Which of 10 films with (110) faces that contain boron has a net spin moment per atom of 0.571 μB, within 0.040 μB? We calculate the net spin moment per atom one candidate at a time with PBEsol in VASP.

We start from the mean nearest-neighbour distance of the candidates, as found in earlier calculations.

```
candidate       crystal structure   film  mean nearest-neighbour distance (Å)
MnCoNi2B2(110)               Fmm2  7.2 Å                               2.0171
FeCoB(110)                   Fmmm  7.1 Å                               2.0237
FeNi3B2(110)                 Fmm2  7.2 Å                               2.0191
FeNiB2(110)                  Amm2  6.2 Å                               1.9102
NdB6(110)                   Pm-3m  5.8 Å                               1.8530
Fe3NiB2(110)                 Fmm2  7.2 Å                               2.0284
CoNi3B2(110)                 Fmm2  5.4 Å                               2.0158
FeCoNi2B2(110)               Fmm2  5.4 Å                               2.0148
FeNiB(110)                   Fmmm  7.1 Å                               2.0301
CoNiB(110)                   Fmmm  3.6 Å                               1.9370
```

For films with (110) faces that contain boron, earlier results suggest that the net spin moment per atom is mostly larger where the mean nearest-neighbour distance is larger, and the search follows this trend.

NdB6(110) comes first, and its net spin moment per atom is 0.522 μB. Since the value falls short, we try FeNiB2(110), whose mean nearest-neighbour distance is larger at 1.9102 Å. It gives 0.113 μB. Against expectation, FeNiB2(110) moved the result away from the target. The mean nearest-neighbour distance is clearly only part of the picture, and we continue. Since the value falls short, we try FeCoNi2B2(110), whose mean nearest-neighbour distance is larger at 2.0148 Å. It gives 0.590 μB. This is the crystal we were after, which completes the search.